Search for the pressure at which Ge9Sn (Imm2) reaches a given density

At which pressure does the density of Ge9Sn (Imm2) reach 5.831 g/cm³, within 0.020 g/cm³? Calculations with PET-OMAD-S in UPET answer this. Only the settings 0, 2, 4 and 6 GPa are available for runs.

The search starts at 0 GPa with a result of 5.369 g/cm³. The current value is too low. Since pressure raises the density, the next run uses 4 GPa, which gives 5.693 g/cm³. The last two runs give a linear estimate of about 5.7 GPa, so the next run is at 6 GPa, the nearest available setting. It gives 5.832 g/cm³. With this result inside the tolerance, the search for 5.831 g/cm³ is complete.